## A target formation energy in crystals of four elements

Take 13 crystals of four elements. We're looking for a formation energy of -0.4795 eV/atom, to within 0.1000 eV/atom. We compute one candidate at a time, with vdW-DF-C09 in SIESTA.

We already know the mean nearest-neighbour distance of each candidate from earlier calculations. Here they are.

| candidate | mean nearest-neighbour distance (Å) |
|---|---|
| Sr3Li4PbN4 (I-42m) | 2.18 |
| In3AuSb2Te2 (P-4m2) | 2.80 |
| Sr2IrS2O2 (Imm2) | 2.28 |
| GaGe2SbTe5 (P3m1) | 2.94 |
| Ba2LaSbO6 (R-3) | 2.21 |
| La2Al4Ag3Au3 (Amm2) | 2.78 |
| Hf2SiGeO8 (C2/m) | 1.88 |
| CoPdSeO (R3m) | 2.06 |
| Al3In3Co2Ag2 (Pm) | 2.52 |
| Sr2CuSO2 (Immm) | 2.20 |
| Ba2ZrTiO6 (Fm-3m) | 2.18 |
| ZrGaIn7Se7 (P3m1) | 2.66 |
| BaMnIrAs2 (I-4m2) | 2.64 |

For crystals of four elements, a larger mean nearest-neighbour distance mostly goes with a higher formation energy. That is what earlier results show. So it guides our choice.

We start with BaMnIrAs2. Its formation energy comes out at -0.5980 eV/atom. The value is too low, so we move to a larger mean nearest-neighbour distance. We take ZrGaIn7Se7 (2.66 Å) and get -0.3931 eV/atom. That matches -0.4795 eV/atom. This is the one. It took two runs.